At which biaxial strain in the (001) plane does Ba3HfTi2O9 (Cm) reach a minimum direct gap of 2.252 eV, within 0.009 eV? We settle this with PBEsol calculations done in VASP 6.6.1. Only the settings -2.25, -1.5, -0.75 and 0 % are available for runs.

At 0 %, the starting point, the result is 2.349 eV. The first run already used the setting at the end of the range, and its value came out too high. Only settings on one side remain, so the next run used −0.75 %, which gave 2.249 eV. The value is within the tolerance, and we stopped the search at this point, after two runs in total. An interpolation between the runs puts the exact value of 2.252 eV at about −0.728 %.